The aim was a mean nearest-neighbour distance of 2.1548 Å for BaTiO3 (cubic perovskite), with a tolerance of 0.0020 Å, reached by varying the biaxial strain in the (111) plane. All runs were done in GPAW at the PBE level. Runs were available for -2, -1, 0, +1 and +2 %, and only for these.

The search began at 0 %, which gave 2.1816 Å. The result up to this point was too high, and stretching a crystal usually moves its atoms apart. The search accordingly moved to −1 %, where the value was 2.1680 Å. A linear estimate from the last two runs put the target at about −2.0 %. The run was made at −2 %, the closest setting available, and gave 2.1547 Å. Since this met the target within the tolerance, the search was complete after three runs.

The following table records every run in the order it was made.

```
strain (%)  mean nearest-neighbour distance (Å)
0                                        2.1816
−1                                       2.1680
−2                                       2.1547
```